The question is at which biaxial strain in the (0001) plane the strain normal to the plane of Ga4Se3S (P3m1) reaches -0.6 %, within 0.1 %. I answer it with PET-OMat-S+D3(BJ) calculations in UPET. The set of settings I can compute is fixed to -2, -1, +1 and +2 %, and no other setting can be checked.

The first run, at -1 %, gives 0.5 %.

So far the value is too high. It is known that a crystal that is stretched in a plane usually gets thinner across it. I therefore choose +1 % as the next setting and obtain -0.6 %. That meets the target of -0.6 % within the tolerance, and the search ends after two runs.